# Looking through crystals that contain lutetium for the right elastic constant C44

Among 9 crystals that contain lutetium, I looked for one with an elastic constant C44 of 25.9 GPa, within 5.0 GPa, calculating one at a time with PBEsol in VASP 6.6.1.

The table below collects the formation energy of the candidates from earlier calculations.

| candidate | formation energy (eV/atom) |
|---|---|
| RbLuS2 (R-3m) | -1.8543 |
| LuYAl2O6 (P4/mmm) | -3.3116 |
| NaLu2CuO4 (I-4m2) | -2.6639 |
| LuCuO3 (cubic perovskite) | -1.7974 |
| LuY2N3 (P-3m1) | -1.9408 |
| Lu3InN (Pm-3m) | -1.0826 |
| Lu3InP (Pm-3m) | -0.6658 |
| LiLuCu2 (Heusler) | -0.0604 |
| BaNa3LuSe4 (P-43m) | -1.1687 |

The guide here was a trend from earlier results for crystals that contain lutetium, in which a higher formation energy mostly comes with a lower elastic constant C44.

1. I started with NaLu2CuO4, which gave 56.1 GPa.
2. With the result too high, RbLuS2 came next because of its higher formation energy (-1.8543 eV/atom). It gave 30.4 GPa.

That puts it within the tolerance, so I stopped the search with this crystal.